## Target mean nearest-neighbour distance for La2Se2S (P-6m2): search over the biaxial strain in the (10-10) plane

The aim is to find the biaxial strain in the (10-10) plane at which La2Se2S (P-6m2) has a mean nearest-neighbour distance of 2.9024 Å, to within 0.0010 Å. Calculations use PBE in Quantum ESPRESSO 7.5. Runs are possible only at -1.5, -1, -0.5 and 0 %.

The first run, at -1 %, gives 2.9097 Å.

So far the value is too high. We know that stretching a crystal usually moves its atoms apart. The search therefore moves to -1.5 % and obtains 2.9021 Å.

The result meets the target of 2.9024 Å within the tolerance. The search ends after two runs.